Search over biaxial strain in the (001) plane for a target in-plane stress in CaIrO3 (Cmcm)

Task: find the biaxial strain in the (001) plane at which the in-plane stress of CaIrO3 (Cmcm) reaches 3.2 GPa, within 0.3 GPa. Calculations use PBE in Quantum ESPRESSO 7.5. Calculations are restricted to the settings -1, -0.5, +0.5 and +1 %.

Run 1 at −1 %: −3.4 GPa. The result so far is too low, and more stretching needs more tensile stress. On that basis the search continues with −0.5 %, which returns −1.7 GPa. Fitting a straight line to the last two results puts the target near +0.94 %. A run at +1 %, the nearest available setting, yields 3.2 GPa. The search ends here, since the result is close enough to the target. Total: three runs.